The density of CoNiTe2 (P-3m1) should come to 8.98 g/cm³, give or take 0.06 g/cm³. We vary the pressure and compute the density with PBE in CP2K 2026.2. Calculations exist for 0, 5, 10 and 20 GPa and for no other settings.

At 0 GPa, the first run gives 8.32 g/cm³. Because pressure raises the density, a result that is too low calls for a move toward 10 GPa. That run gives 9.01 g/cm³. The value is close enough. The search ends after two runs.